### Finding the biaxial strain in the (001) plane that gives In5Ni2AuPd2 (Pm) a target mean nearest-neighbour distance

The question is at which biaxial strain in the (001) plane the mean nearest-neighbour distance of In5Ni2AuPd2 (Pm) reaches 2.6795 Å, within 0.0030 Å. I answered it with PET-MAD-S 1.6 calculations in UPET. Only the following settings are available for the runs: -2, -1, 0, +1 and +2 %.

At -1 % the result is 2.6466 Å. At this point the result is too low. The physics helps here: stretching a crystal usually moves its atoms apart. So +1 % is the sensible next step, and it returns 2.6728 Å. The direction was right, but the change was too small. Going further, to +2 %, gives 2.6808 Å. The result is within the tolerance around the target, which ends the search after three runs. An interpolation between the runs puts exactly 2.6795 Å near +1.84 %.